A search was made among 14 crystals of space group R3 for a band gap of 5.4 eV, within 0.2 eV, with each candidate calculated in turn using G0W0@PBE in VASP. These calculations were performed on structures relaxed in advance with PBEsol. The table below gives the known mean atomic mass of each candidate.

| candidate | mean atomic mass (u) |
|---|---|
| NaTa2AgO6 | 59 |
| HfZn2SiO6 | 43 |
| CsCdN3O6 | 35 |
| Sc2AlInO6 | 33 |
| LiTa2AuO6 | 66 |
| VCd2BO6 | 38 |
| Fe3RuC4 | 40 |
| ScAl2InSe6 | 69 |
| Na2HfMoO6 | 42 |
| Al2Te3 | 87 |
| AlGa3S6 | 43 |
| Li2NbBiO6 | 41 |
| MgZnGe2O6 | 33 |
| Li2TaVO6 | 34 |

Earlier work on crystals of space group R3 had shown a general tendency for a higher mean atomic mass to accompany a smaller band gap, and the search followed this tendency. For AlGa3S6, the first candidate, the calculated band gap was 2.0 eV. The value lay below the target, so the search moved to a lower mean atomic mass. For Sc2AlInO6, with 33 u, the calculation gave 5.4 eV. This crystal satisfied the requirement of 5.4 eV, and the search closed after two runs.